Here the shear strain between [001] and [110] is varied until the calculated band gap of MgTe (zinc blende) lies within 0.010 eV of 2.026 eV. All runs use LDA in the unnamed plane-wave code. The geometries entering the workflow had already been relaxed using r2SCAN, not the method of the property calculations. The available settings are 0, +2.25, +4.5 and +6.75 %, and runs at any other setting are not possible.

A first calculation at +2.25 % yields 2.109 eV.

Because the result is too high and one run cannot tell which way to go, +6.75 % is tried as a second setting, giving 1.936 eV.

From the last two points, a linear estimate places the target at roughly +4.4 %. The run at +4.5 %, the closest setting on offer, returns 2.027 eV.

This meets the target within the allowed tolerance, and the search ends with three runs in total.